**Finding the biaxial strain in the (0001) plane that gives Ge3Bi2Te6 (R3m) a target volume per atom**

Which biaxial strain in the (0001) plane gives Ge3Bi2Te6 (R3m) a volume per atom of 30.84 Å³, within 0.02 Å³? We address this with rev-vdW-DF2 calculations in VASP 6.6.1. Calculations are available only at -0.5, 0, +0.5 and +1 %.

Our first run uses −0.5 % and returns 30.56 Å³.

The result to date is too low. The next step follows from the fact that stretching a crystal usually gives it more volume. Setting 0 % gives 30.69 Å³.

A linear estimate from the last two runs points to about +0.58 %. We run the closest available setting, +0.5 %. This yields 30.84 Å³.

With this result inside the tolerance, the search stops.